Finding the thickness of a film with (11-20) faces at which HfB2 (P6/mmm) reaches a target surface energy

We look for the thickness of a film with (11-20) faces that brings the surface energy of HfB2 (P6/mmm) to 4.03 J/m² (tolerance 0.01 J/m²), calculating with PBEsol in VASP. The choice is limited to 4.7, 6.3, 7.8 and 9.4 Å. Settings in between can't be run.

A first run at 4.7 Å comes out at 3.85 J/m².
Too low on the first run, at the edge of the range. Only one direction is left to search. With 6.3 Å, the result is 3.96 J/m².
That step went the right way but not far enough, so the next run is further on, at 7.8 Å. It gives 3.99 J/m².
That was the right way, though not far enough. A run further on, at 9.4 Å, gives 4.03 J/m².
Good enough. The search is finished.